## Searching crystals that contain platinum for a wanted density

Using PBEsol in Quantum ESPRESSO 7.5, the density was calculated for one candidate at a time, to find which of 13 crystals that contain platinum reaches 8.76 g/cm³, within 0.40 g/cm³.

For each candidate the mean atomic mass is already known. It is listed here.

```
candidate    structure  mean atomic mass (u)
PtRu            P4/mmm                148.07
Fe2NiPt         I4/mmm                 91.37
Ni3PtSi8         Pm-3m                 49.65
FeNi2Pt           R-3m                 92.08
GaPt         CsCl type                132.40
LiPt2      cubic Laves                132.37
LiAl2Pt        Heusler                 64.00
YPt3        Cu3Au type                168.54
HfCo2Pt2        I4/mmm                137.30
Pt2SiGe         P2_1/m                122.72
PtPb3P2             P1                146.44
ScAgPt3O8          R3m                 66.62
Zn2PdPt           Pmmm                108.06
```

Within crystals that contain platinum, the mean atomic mass and the density have mostly risen together in earlier results: a higher mean atomic mass, a higher density. That helps decide where to look. Starting with PtRu, the calculated density is 17.44 g/cm³. Too high, so we looked for a lower mean atomic mass. The choice is Ni3PtSi8, whose mean atomic mass is 49.65 u, and the result is 5.97 g/cm³. The last two results, joined by a straight line, suggest a mean atomic mass of about 73.59 u. The nearest candidate still available is ScAgPt3O8 at 66.62 u. It gives 8.95 g/cm³. This crystal is the one we were looking for, so the search stops here.